**Dependence of the mean nearest-neighbour distance of Sr3Al2Sn2 (Immm) on the biaxial strain in the (001) plane and choice of a working point**

The question here is which biaxial strain in the (001) plane gives Sr3Al2Sn2 (Immm) a mean nearest-neighbour distance of 2.996 Å, to within 0.002 Å. Calculations with PBEsol, run in VASP, are used to answer it. We can perform runs at 0, +1.5, +3 and +4.5 %, but at no other settings.

We begin at 0 %, which yields 2.973 Å. The value so far is too low. Since stretching a crystal usually moves its atoms apart, the next run moves to +1.5 %, which gives 2.985 Å. A linear estimate from the last two points puts the target near +2.9 %, so the run is made at +3 %, the closest setting available, and gives 2.996 Å. The deviation from the target is now within the tolerance. The search therefore ends after three runs.